**Lattice parameter c of Cd4Se3S (Pmm2) as a function of share of Se replaced by Te**

We asked at which share of Se replaced by Te the lattice parameter c of Cd4Se3S (Pmm2) reaches 6.32 Å, to within 0.01 Å, and answered this with PET-OMat-S+D3(BJ) calculations in UPET 0.3.1. Runs could be performed only at 0, 33.3, 66.7 and 100 %.

Starting at 33.3 %, we obtain 6.14 Å. The result is too low, but with only one point the direction of change is unknown. A second run at 100 % gives 6.32 Å. With this, the target of 6.32 Å is met within the tolerance, and the search is finished after two runs.